The question was at which pressure the volume per atom of Si7Ge8C (Cm) reaches 19.12 Å³, within 0.05 Å³. I answered it with MS2 calculations in GPAW. Runs are possible at 0, 2, 4 and 6 GPa and at no setting in between.

At 0 GPa, the first result was 19.88 Å³. With the current value too high, and given that pressure lowers the volume per atom, the sensible next step was 4 GPa. It produced 19.11 Å³.

With that, the target of 19.12 Å³ is met within the tolerance, and the search is done. For exactly 19.12 Å³, interpolating between the runs suggests roughly 3.95 GPa.